At which pressure does the mean nearest-neighbour distance of CoRuSi4 (R-3m) reach 2.287 Å, within 0.002 Å? Calculations with PBEsol in VASP 6.6.1 answer this. Runs can only be done at 0, 2, 4 and 8 GPa. Nothing in between is available.

The first run, at 0 GPa, gives 2.302 Å. The value so far is too high. Since pressure usually brings the atoms closer together, the next run moves to 4 GPa, which gives 2.287 Å. This lies within the tolerance, and the search ends.